### Strain along [0001] under uniaxial stress as a means of setting the density of MgZnO2 (R-3m)

At which strain along [0001] under uniaxial stress does the density of MgZnO2 (R-3m) attain 5.037 g/cm³, within a tolerance of 0.005 g/cm³? This question is addressed by PBE calculations in Quantum ESPRESSO. The set of settings at which runs were possible comprises -1.2, 0, +1.2 and +2.4 % and no others.

A first calculation is made at +1.2 %, giving 5.071 g/cm³. The current value is too high. As stretching a crystal usually lowers its density, the appropriate next setting is +2.4 %, for which the calculation returned 5.036 g/cm³.

This falls within the tolerance, and the search is accordingly concluded. An interpolation between the calculated points places exactly 5.037 g/cm³ at about +2.37 %.